**Locating a chosen minimum direct gap among crystals of space group P3m1**

We screen 11 crystals of space group P3m1 for a minimum direct gap of 3.140 eV, with a tolerance of 0.070 eV. Each calculation uses revPBE in ABINIT and treats a single candidate. The crystal structures were relaxed beforehand with PBE.

For guidance, the known mean atomic mass of each candidate appears below.

| candidate | mean atomic mass (u) |
|---|---|
| ScAlN2 | 24.99 |
| CdPbS2 | 95.93 |
| YScInN3 | 48.45 |
| AlGa5As5P | 65.10 |
| CdPbTe2 | 143.70 |
| YAl2GaN4 | 33.58 |
| Zn3Cd3Se2S4 | 68.30 |
| AlGa2As3 | 65.20 |
| AlGa2P3 | 43.23 |
| AlGa2N3 | 34.74 |
| CdPbSe2 | 119.39 |

Among crystals of space group P3m1, those with a higher mean atomic mass mostly have a smaller minimum direct gap, according to earlier results. The search uses this trend.

The first candidate is AlGa2As3. Its minimum direct gap comes out as 0.595 eV. The result is too low. We therefore pick a crystal with a lower mean atomic mass: ScAlN2, at 24.99 u. It gives 3.146 eV. It matches 3.140 eV within the tolerance. The search ends after two runs.